**Which biaxial strain in the (11-20) plane gives NbN (NiAs type) the wanted Fermi velocity**

This entry searches for the biaxial strain in the (11-20) plane at which NbN (NiAs type) has a Fermi velocity of 4.87 ×10⁵ m/s, within 0.03 ×10⁵ m/s. All runs use r2SCAN in VASP 6.6.1. Structures were relaxed with PBE before these calculations. Runs are available only at -3, -2, -1 and 0 %.

The first run is at 0 %. It gives 4.71 ×10⁵ m/s. Since the first value was too low and came from an end setting, the search can only move one way. It moves to −2 %, which gives 5.14 ×10⁵ m/s. A straight line through the last two runs reaches the target at about −0.7 %. The nearest setting available is −1 %. It gives 4.87 ×10⁵ m/s. This meets the target of 4.87 ×10⁵ m/s. No further runs.